Which of 9 films with (101) faces that contain antimony has a density of states near the Fermi level of 1.3 states/eV per atom, within 0.1 states/eV per atom? To answer this, the density of states near the Fermi level is calculated for one candidate at a time with PBEsol in the unnamed plane-wave code. Previous calculations give the mean nearest-neighbour distance for each of the candidates. These values are set out in the table that follows.

| candidate | crystal structure | film | mean nearest-neighbour distance (Å) |
|---|---|---|---|
| Ti5AlSb2(101) | I4/mcm | 4.6 Å | 2.6810 |
| Ti5Sn2Sb8(101) | – | 11 Å, Sn at the surface | 2.7795 |
| Ti5Al2Sb8(101) | – | 11 Å, Al at the surface | 2.7611 |
| YScSb(101) | – | 7 Å, Y at the surface | 2.9619 |
| Ba3Mn6Sb2P4(101) | – | 11 Å, Sb at the surface | 2.4637 |
| LuScSb(101) | – | 7 Å, Lu at the surface | 2.9489 |
| TiSb2(101) | I4/mcm | 4.3 Å | 2.7704 |
| ScCuSb(101) | – | 7 Å, Cu at the surface | 2.5988 |
| Ti5Pb2Sb8(101) | – | 11 Å, Pb at the surface | 2.7790 |

Earlier results for films with (101) faces that contain antimony show that those with a larger mean nearest-neighbour distance mostly have a higher density of states near the Fermi level. This trend, which holds for films with (101) faces that contain antimony, guides the choice of candidates.

1. The first candidate is ScCuSb(101), with a density of states near the Fermi level of 0.4 states/eV per atom.
2. Since the result falls short of the target, LuScSb(101) is chosen next for its larger mean nearest-neighbour distance of 2.9489 Å. Its value is 1.7 states/eV per atom.
3. The value is too high. A crystal with a smaller mean nearest-neighbour distance is taken next, Ti5Sn2Sb8(101) (2.7795 Å), and gives 0.7 states/eV per atom.

The search was closed after three runs without a match. On the results so far and the rule guiding the search, the crystal sought should have a mean nearest-neighbour distance between 2.7795 Å and 2.9489 Å, yet none of the untried candidates falls within that interval. The closest value found was that of LuScSb(101), at 1.7 states/eV per atom.